Which of 13 crystals of space group P2/m reaches an electronic permittivity of 6.7, within 0.2? PBEsol calculations in VASP test one candidate at a time. From earlier calculations, the candidates have the following band gaps:

```
candidate   band gap (eV)
ScAlIn2N4             0.9
Hf2SiGeO8             1.7
ScAlGa2N4             1.3
GaInB2N4              1.5
Sc2AlGa3N6            0.6
Mg4HfSnO8             3.5
ScAlCu2O4             2.0
Li2GaInO4             2.8
AlGaCu2O4             1.4
Si3GeO8               3.8
HfGe3O8               1.5
CaBrCl                4.7
Na4MgCdCl8            4.0
```

Earlier results for crystals of space group P2/m show that a larger band gap mostly goes with a lower electronic permittivity, which guides the choice.

1. First candidate: HfGe3O8, with an electronic permittivity of 4.6.
2. The result is too low. Next comes Sc2AlGa3N6, whose band gap is smaller (0.6 eV). It gives 8.9.
3. A straight line through the two latest results reaches the target at a band gap of about 1.1 eV. Next is ScAlGa2N4, the closest left at 1.3 eV, giving 7.9.
4. To come down, the next choice is AlGaCu2O4, whose band gap of 1.4 eV is larger. It gives 5.8.

Outcome: none. By the search rule and the results so far, the band gap should lie between 1.3 eV and 1.4 eV. No remaining candidate has a band gap in that interval. The nearest value came from AlGaCu2O4 (5.8).